We vary the strain along [001] under uniaxial stress for GaN (zinc blende). The goal is a volume per atom of 11.80 Å³, within 0.01 Å³. The calculations use PBE in VASP. The runs are limited to 0, +0.8, +1.6 and +2.4 %.

We begin with 0 %. This gives 11.77 Å³. Our value is too low. It is known that stretching a crystal usually gives it more volume. This points to +0.8 % as the next setting. With +0.8 %, the value is 11.80 Å³. This result matches 11.80 Å³ within the tolerance. So the search is complete.